# Pressure as a route to a target minimum direct gap in Cs2PdC2 (P-3m1)

The question is at which pressure the minimum direct gap of Cs2PdC2 (P-3m1) reaches 2.82 eV, within 0.01 eV. Calculations with HSE06@PBE in GPAW 26.7.0 answer it. The calculations rest on structures relaxed earlier with PBE. Calculations are available only at 0, 0.5, 1 and 2 GPa, so the answer must be chosen from these settings.

Starting at 0 GPa gives 2.75 eV.

The value from the first run, made at a limiting setting, falls below the target. The search therefore continues on the only side left, where 1 GPa gives 2.82 eV. The target of 2.82 eV is thereby reached within the tolerance, after two runs in total.